For Ge (diamond), the question is which biaxial strain in the (110) plane gives a density of 5.163 g/cm³ within 0.020 g/cm³. It is answered with PBE calculations, run in VASP. Only the settings -1.5, 0, +1.5 and +3 % are available for runs.

Starting at 0 %, the calculation gives 5.055 g/cm³. Here the value is too low, and stretching a crystal usually lowers its density. This points to -1.5 % as the next setting, which yields 5.170 g/cm³. Since this falls within the tolerance, the search is complete after two runs. By interpolation between the runs, the setting for exactly 5.163 g/cm³ is about -1.41 %.